We searched among 16 crystals of space group Amm2 for one with a volume per atom of 11.93 Å³, within 0.60 Å³, calculating the volume per atom with PBEsol in VASP for one candidate at a time. The known values of the mean atomic mass for the candidates are collected in the following table.

| candidate | mean atomic mass (u) |
|---|---|
| Lu2AlGaB8 | 44 |
| Y2SiGe | 70 |
| NiAgPdSn | 98 |
| Cr3Fe3Sn2 | 70 |
| Sc6AlGa2InN10 | 35 |
| AgAu2Sn | 155 |
| LiAg3Pd2H4 | 55 |
| Al4P3N | 27 |
| Zr3Cu2Pd2Si2 | 74 |
| Ti2TaNbV4Si8 | 50 |
| SrCa2Ti3O9 | 30 |
| Mn5FeGe2 | 59 |
| Ti3CoPt2Si2Ge | 80 |
| CdSnSbCl | 97 |
| SrCdS2O8 | 33 |
| Cs2SnPbBr5Cl | 103 |

For crystals of space group Amm2, a higher mean atomic mass has mostly been found alongside a larger volume per atom in earlier results, which informed the order in which candidates were examined.

The search started with Y2SiGe, whose volume per atom comes out as 21.51 Å³.

The value exceeds the target, and we therefore selected SrCa2Ti3O9, whose mean atomic mass of 30 u is lower. Its calculation gives 11.57 Å³.

The crystal thus meets the target of 11.93 Å³ within the tolerance and is the one the search was aimed at.